# Biaxial strain in the (0001) plane needed to reach a target band gap for ScAlGa2O6 (R3)

Sought here is the biaxial strain in the (0001) plane that gives ScAlGa2O6 (R3) a band gap of 4.051 eV within 0.050 eV. The values come from r2SCAN+rVV10 in VASP 6.6.1. Relaxation of the structures had been done with PBE ahead of these runs. Sampling is restricted to -3, -1.5, 0, +1.5 and +3 %, with nothing in between.

At 0 %, the first run gives 4.322 eV. Since the value is too high and a single run cannot tell the direction, −3 % is tried next, giving 4.682 eV. On the other side, at +1.5 %, the value is 4.041 eV, after the last step went the wrong way. This falls within the tolerance, so the search for 4.051 eV ends with three runs.